Searching films with (10-10) faces for a wanted surface energy

This entry follows a search through 10 films with (10-10) faces for a surface energy of 2.44 J/m², within 0.08 J/m². Each candidate is calculated in turn with LDA, using VASP 6.6.1.

Earlier calculations give the mean nearest-neighbour distance of each candidate, listed below.

| candidate | crystal structure | film | mean nearest-neighbour distance (Å) |
|---|---|---|---|
| Hf2CN(10-10) | P-3m1 | 10.9 Å | 2.21 |
| AlInS3(10-10) | P6_3/mmc | 13.5 Å | 2.38 |
| Mg2PtSi(10-10) | P6_3/mmc | 3.7 Å | 2.37 |
| MgAg(10-10) | R-3m | 6.0 Å | 2.74 |
| K2BrCl(10-10) | R-3m | 6.4 Å | 2.96 |
| InNi(10-10) | P6/mmm | 5.9 Å | 2.47 |
| NiPt(10-10) | R-3m | 4.6 Å | 2.44 |
| MgSn2Br6(10-10) | P-31m | 12.2 Å | 2.68 |
| MgS(10-10) | P6_3mc | 3.4 Å | 2.33 |
| TiO(10-10) | P-62m | 15.6 Å | 1.99 |

In earlier results for films with (10-10) faces, the ones with a larger mean nearest-neighbour distance have mostly had a lower surface energy. We use this to pick the next candidate.

A first calculation for MgSn2Br6(10-10) gives a surface energy of 0.24 J/m². Too low. We move to a smaller mean nearest-neighbour distance and try TiO(10-10) (1.99 Å), which gives 2.37 J/m². This crystal is the one we were after, and the search ends.